This entry determines the biaxial strain in its plane at which SnS2 (single layer) attains a mean nearest-neighbour distance of 2.613 Å, within a tolerance of 0.002 Å. The calculations use PBE and were run in VASP. It should be understood that results can be obtained solely at 0, +0.75, +1.5 and +3 %.

At 0 %, the starting point, the result is 2.598 Å. The next run uses +1.5 % and gives 2.613 Å. This setting was chosen because the value so far was too low, and stretching a crystal usually moves its atoms apart. The result is thus close enough to the target, and the search is complete after two runs.